The question is at which thickness of a film with (11-20) faces the ionisation energy of Al2PN (P3m1) reaches 5.433 eV, within 0.020 eV. I approached it with HSE06 calculations in VASP. Before these calculations, the structures were relaxed with a different method, r2SCAN. No settings other than 5.2, 7, 8.7 and 10.5 Å can be used for the runs.

At 7 Å, the calculation gives 5.759 eV. Too high, but with only one run the direction is unknown. A run at 5.2 Å gave 5.878 eV. Since the previous step went the wrong way, 8.7 Å was tried next and gave 5.496 eV. Still short of the target, though moving the right way. A run further along, at 10.5 Å, gave 5.441 eV. With the result inside the tolerance, the search stops at this point.

For reference, the table below lists all runs described above, in the order in which they were made.

| thickness (Å) | ionisation energy (eV) |
|---|---|
| 7 | 5.759 |
| 5.2 | 5.878 |
| 8.7 | 5.496 |
| 10.5 | 5.441 |